Among 8 point defects in crystals that contain oxygen, we look for one with a maximum gap near the Fermi level of 1.04 eV, within 0.06 eV. Each candidate is calculated in turn, using PBE+D3(BJ) in Quantum ESPRESSO. The distance to the site's neighbours of each candidate is known from earlier calculations and is listed below.

\begin{tabular}{lrrr}
\hline
candidate & crystal structure & defect & mean distance to neighbours (Å) \\
\hline
HgO & Pnma & Cl-doped, cell of 32 atoms & 2.461 \\
SeO2 & Pmc2\_1 & N-doped, cell of 24 atoms & 1.736 \\
Mg3Zn2CdO6 & P3m1 & 16.7\% N & 2.136 \\
ZnSn3O4 & I4mm & 8.33\% Sb & 2.126 \\
CdH2O2 & P-3m1 & Bi-doped, cell of 45 atoms & 2.391 \\
ZnSn7O8 & Pmm2 & 6.25\% N & 2.197 \\
Sb2O5 & Cmcm & F-doped, cell of 42 atoms & 2.318 \\
Sr4Sb2O & I4/mmm & 25\% Bi & 2.609 \\
\hline
\end{tabular}

We choose with a rule drawn from earlier results for point defects in crystals that contain oxygen: a larger distance to the site's neighbours mostly means a smaller maximum gap near the Fermi level. Our first choice is ZnSn7O8 with 6.25% N. Its maximum gap near the Fermi level is 0.37 eV. Too low. The next candidate, ZnSn3O4 with 8.33% Sb, has a smaller distance to the site's neighbours (2.126 Å) and gives 1.12 eV. From a straight line through the last two results, the target should lie at a distance to the site's neighbours of about 2.134 Å. Among the remaining crystals, Mg3Zn2CdO6 with 16.7% N is closest with 2.136 Å. Its result is 0.53 eV. It is worth recording where this search finishes. The bounds on the distance to the site's neighbours are 2.126 Å and 2.136 Å, fixed by the results so far and by the guiding rule, and no untried crystal falls between them. The best we managed was 1.12 eV, for ZnSn3O4 with 8.33% Sb, after three runs in total.